## Finding the strain along [001] under uniaxial stress that gives SnO2 (rutile) a chosen transverse strain

For SnO2 (rutile), the question is at which strain along [001] under uniaxial stress the transverse strain reaches -0.217 %, within 0.060 %. Calculations with revPBE in SIESTA answer it one run at a time. Only the following settings can be computed: -1.5, -0.75, +0.75 and +1.5 %.

The search opens at +1.5 %, with a result of -0.527 %. The value so far is too low. Since a crystal that is stretched in one direction usually shrinks across it, the next setting to try is -0.75 %, on the side this points to. It gives 0.276 %.

A linear estimate from the last two runs puts the target near +0.63 %. The nearest setting we can use is +0.75 %, and it yields -0.255 %. With this, the target of -0.217 % is met within the tolerance, and no further runs are needed.

Here are the same runs again, set out in a table in the sequence in which they were done.

| strain (%) | transverse strain (%) |
|---|---|
| 1.5 | -0.527 |
| -0.75 | 0.276 |
| 0.75 | -0.255 |